**Finding the pressure at which Tl4Pt (Im-3m) reaches a chosen change in volume per atom**

Here I looked for the pressure that gives Tl4Pt (Im-3m) a change in volume per atom of −2.05 %, allowing a deviation of 0.20 %. All runs used PBEsol in Quantum ESPRESSO 7.5. One thing to be aware of is that the setting cannot be varied freely. Runs are possible at 1, 2, 3 and 4 GPa and at no other values.

I started at 4 GPa, which gives −6.69 %.

Starting at an extreme setting has a useful consequence here: the value was too low, so every remaining candidate lies on the same side. The next run used 3 GPa and returned −5.27 %.

From the last two runs, a linear estimate gives about 0.7 GPa. Taking the nearest available setting, 1 GPa, the result is −2.01 %.

That is within the tolerance, so the search stops here.